The question here is which of the 12 crystals that contain copper comes to a formation energy of 0.2102 eV/atom, to within 0.0500 eV/atom. Calculations are done one candidate at a time, with PBE in VASP 6.6.1.

For reference, the mean atomic mass of every candidate is given below.

| candidate | mean atomic mass (u) |
|---|---|
| CoCu2Ag (Pmmm) | 73 |
| Mn2In8CuAu (P422) | 107 |
| CdCu2Sn (P-6m2) | 90 |
| Al8Cu3Rh (C2) | 42 |
| Na2CuBr2Cl (P3m1) | 51 |
| ZnCu2O3 (Immm) | 40 |
| MgMn2Cu13Sn11 (C2) | 84 |
| Zn2CdCuO4 (Pm) | 46 |
| CoCuS2 (P-6m2) | 47 |
| Cu2SiP2Cl2 (Fmm2) | 41 |
| NiCu2 (C2/m) | 62 |
| In2Cu (C2/m) | 98 |

For crystals that contain copper, earlier results link a higher mean atomic mass to a higher formation energy in most cases, so candidates were chosen with this in mind.

1. The search begins with Cu2SiP2Cl2, whose formation energy comes out at −0.2439 eV/atom.
2. With the result too low, the next choice is CoCu2Ag, which has a higher mean atomic mass (73 u). The calculation gives 0.2216 eV/atom.

This crystal is therefore the one sought, and the search ends here.